# Finding the strain along [11-20] under uniaxial stress that gives CoNiMo2Si2 (R-3m) the wanted mean nearest-neighbour distance

Using PBEsol in GPAW 26.7.0, I search for the strain along [11-20] under uniaxial stress at which the mean nearest-neighbour distance of CoNiMo2Si2 (R-3m) equals 2.3721 Å, within 0.0006 Å. The settings at which I am able to carry out runs are -1.5, -0.75, 0, +0.75 and +1.5 %.

A run at 0 % comes first, and it yields 2.3746 Å. The value so far is too high, but I do not yet know which way to go. A second run at −0.75 % gives 2.3778 Å.

A straight line through the last two runs reaches the target at about +0.59 %. The nearest setting available is +0.75 %, which gives 2.3719 Å. This is within the tolerance, so the search ends here.